Using LDA in CP2K, we calculate the minimum direct gap of 9 crystals of space group I4mm one at a time until one reaches 0.53 eV, within 0.08 eV. Earlier calculations provide the formation energy for each of the candidates, which we collect in the table below.

```
candidate  formation energy (eV/atom)
YScAlN3                         −1.83
YScGaN3                         −1.51
CaLaScO4                        −2.99
ZrTiGe2O6                       −2.48
YScInN3                         −1.47
ZrTiPb2O6                       −2.66
LaMgScO4                        −3.20
MgSnO2                          −1.94
CdSnO2                          −1.28
```

Within crystals of space group I4mm, those with a higher formation energy have in earlier results mostly shown a smaller minimum direct gap, so the formation energy serves as a guide when choosing among the candidates.

1. Beginning with CaLaScO4, we find a minimum direct gap of 2.02 eV.
2. Since the result is above the target, we turn to a crystal with a higher formation energy, namely MgSnO2 (−1.94 eV/atom). It gives 1.94 eV.
3. That is too high, so the next candidate should have a higher formation energy: YScInN3, with −1.47 eV/atom, which gives 0.49 eV.

This crystal satisfies the target of 0.53 eV, which ends the search.